We look for the thickness of a film with (110) faces at which GaP (zinc blende) has a minimum direct gap of 1.613 eV. A difference of 0.010 eV is allowed. The runs use PBEsol in VASP. Only a fixed set of settings can be used. These are 3.9, 7.7, 11.6 and 15.4 Å.

We start at 11.6 Å. The result is 1.636 eV.

The result is too high, and one run cannot tell us which way to move. At 15.4 Å we get 1.607 eV.

This is close enough to 1.613 eV. The search ends after two runs.